Search for a target density of states near the Fermi level among crystals that contain tin

Calculations with PBE+rVV10L in VASP are used to identify, among 12 crystals that contain tin, a crystal with a density of states near the Fermi level of 0.27 states/eV per atom, within 0.02 states/eV per atom. Candidates are taken one at a time.

The candidates and their known mean atomic mass are listed below.

```
candidate	structure	mean atomic mass (u)
Cu3Sn	Pmmn	77.3
SnSb	rock salt	120.2
CdSnSb2	P3m1	118.7
IrSn2	fluorite	143.2
Mg2Sn	antifluorite	55.8
SnH	P4_2/mmc	59.9
V3Ge4Sn	P-43m	70.3
SnP3	R-3m	52.9
SnO2	fluorite	50.2
MoSnTe2Se2	P-6m2	104.6
Sn4As	I4/mmm	110.0
TiSn2Te6	P-3m1	116.8
```

For crystals that contain tin, a higher mean atomic mass has in earlier results usually been accompanied by a higher density of states near the Fermi level. The next candidate was selected accordingly.

The search begins with MoSnTe2Se2, which gives 0.31 states/eV per atom. Since the result is too high, Cu3Sn is chosen next for its lower mean atomic mass of 77.3 u. Its calculated value is 0.27 states/eV per atom. Its value lies within the tolerance, and it is thus the crystal sought.